Finding the thickness of a film with (110) faces that gives ZnTe (zinc blende) a chosen band gap

For ZnTe (zinc blende), the band gap should reach 1.51 eV, within 0.04 eV. The task is to find the thickness of a film with (110) faces at which this happens. Each run is a PBE calculation in GPAW. Results can be computed for 4.4, 8.7, 13.1 and 17.5 Å, but not for any other setting.

The search begins at 17.5 Å. Here the result is 1.43 eV. The first result, taken at the outermost setting, was under the target. The search can only move one way from there, so 8.7 Å followed, giving 1.75 eV.

The target is bracketed by the runs at 8.7 Å and 17.5 Å. A run in between, at 13.1 Å, gives 1.54 eV. This value is close enough to 1.51 eV. No further runs are needed.